Question: at which thickness of a film with (001) faces does the electron affinity of TiO2 (I4_1/amd) come to 5.11 eV, within 0.02 eV? I answer it with LDA calculations in CP2K 2026.2. Structural relaxation was done separately, with PBE. I can only run the calculation at 4.9, 7.3, 9.7 and 12.1 Å.

Starting point 4.9 Å. Result: 4.78 eV.

Since the first run sat at an extreme setting and gave too low a value, only one direction is left to search. The next run used 7.3 Å. It gave 5.10 eV. This is close enough to 5.11 eV. The search ends after two runs.